Target: a density of 4.21 g/cm³ ± 0.02 g/cm³ for Si4SnC5 (P3m1). Parameter varied: biaxial strain in the (0001) plane. Method: PBE, GPAW 26.7.0. Calculations can be carried out at the following settings only: -3.6, -2.4, -1.2 and 0 %.

First setting: -3.6 %. Result: 4.43 g/cm³. At this stage the result is too high, and stretching a crystal usually lowers its density. Setting -2.4 % is therefore run next. It gives 4.33 g/cm³. On a linear estimate the target lies at about -1.0 %. Of the settings available, -1.2 % is nearest. It gives 4.24 g/cm³. The step went in the right direction but not far enough, so the next run is at 0 %, further on. It gives 4.15 g/cm³. Settings -1.2 % and 0 % are neighbours, and the target of 4.21 g/cm³ lies between their results. Neither result is acceptable. The closest is that for -1.2 %, namely 4.24 g/cm³, and linear interpolation between the two suggests the target would be met at about -0.8 %.